## Finding the strain along [110] under uniaxial stress that gives PdBi2 (I4/mmm) the wanted mean nearest-neighbour distance

I looked for the strain along [110] under uniaxial stress that brings the mean nearest-neighbour distance of PdBi2 (I4/mmm) to 2.934 Å, within 0.002 Å, using PBE+D3(BJ) in the unnamed code. Runs are limited to -3.6, -2.4, -1.2 and 0 %, and no other settings are available.

First run: -3.6 %, giving 2.918 Å. The current value is too low, and stretching a crystal usually moves its atoms apart. That makes -2.4 % the sensible next step. It gave 2.934 Å. This one is inside the tolerance, which ends the search.